The question was which of 16 crystals that contain lithium has a band gap of 3.578 eV, within 0.200 eV. We calculated the band gap for one candidate at a time with PBE in CP2K 2026.2. The candidates and their already known mean atomic masses were as follows.

| candidate | structure | mean atomic mass (u) |
|---|---|---|
| Li2ZrMoO6 | R3 | 29.7 |
| Ba2NaLiAs2 | P-62m | 75.7 |
| LiGe2BiO6 | P4/mmm | 45.7 |
| NaLi7O4 | P-43m | 11.3 |
| LiNiP3O9 | R3 | 21.6 |
| CaLiSn2 | F-43m | 71.1 |
| NaLiTaNbO6 | Cm | 40.0 |
| NaLi2F3 | I4/mmm | 15.6 |
| NaLiTa2O6 | Pmm2 | 48.8 |
| Li4GaBSb2 | R-3m | 44.0 |
| Li2WO3 | C2/c | 41.0 |
| LiO | P6_3/mmc | 11.5 |
| Li2Pd3SO8 | R-3m | 35.2 |
| Li2MgSb2O7 | I4/mmm | 32.8 |
| Li2PtC2 | P-3m1 | 46.6 |
| LiCl | wurtzite | 21.2 |

The choice followed earlier results for crystals that contain lithium, in which a higher mean atomic mass was mostly accompanied by a smaller band gap.

First calculated was NaLiTa2O6, with a band gap of 2.292 eV. The value was below the target. We moved to a lower mean atomic mass and took NaLiTaNbO6 (40.0 u), which gave 3.631 eV. That matched the target of 3.578 eV, and no further crystals were checked.